At which strain along [001] under uniaxial stress does Si5Ge (Imm2) have a volume per atom of 20.73 Å³? A deviation of up to 0.01 Å³ is accepted. The search uses PBEsol calculations run in GPAW 26.7.0. Calculations can be performed at 0, +1, +2 and +3 % and at no other setting.

Run 1: 0 %. Result: 20.55 Å³.

The last result was too low. It follows from physics that stretching a crystal usually gives it more volume. The search accordingly proceeds to +2 %. The run gives 20.73 Å³. The target of 20.73 Å³ is met within the tolerance. The search stops here.